Target: density of Ge7SnSe8 (Cm) at 4.998 g/cm³ ± 0.009 g/cm³. Variable: biaxial strain in the (001) plane. Method rVV10, program unnamed. Runs are available only at 0, +0.8, +1.6 and +2.4 %.

At +0.8 %: 5.057 g/cm³. Value so far is too high. Since stretching a crystal usually lowers its density, the next setting is +2.4 %, which gives 4.941 g/cm³.

From a linear fit to the last two runs, target near +1.61 %. Closest setting +1.6 % gives 4.998 g/cm³. That meets the tolerance. No further runs needed.

Table of runs, in the sequence in which they were carried out:

| strain (%) | density (g/cm³) |
|---|---|
| 0.8 | 5.057 |
| 2.4 | 4.941 |
| 1.6 | 4.998 |